### Which share of Se replaced by N gives ScSe (rock salt) the wanted lattice parameter a

For ScSe (rock salt), the share of Se replaced by N is varied until the lattice parameter a reaches 4.98 Å, within 0.05 Å. Each value comes from PBEsol in Quantum ESPRESSO. Runs are restricted to 0, 25, 50, 75 and 100 %, and no other settings can be requested.

We start at 0 % and obtain 5.39 Å.
25 % is tried next and gives 5.20 Å. It was the only direction left, because the first run used an extreme setting and its value was too high.
The last two runs, joined by a straight line, point to about 54 %. The closest setting we can use is 50 %, giving 4.99 Å.
This matches the target of 4.98 Å within tolerance. The search stops after three runs.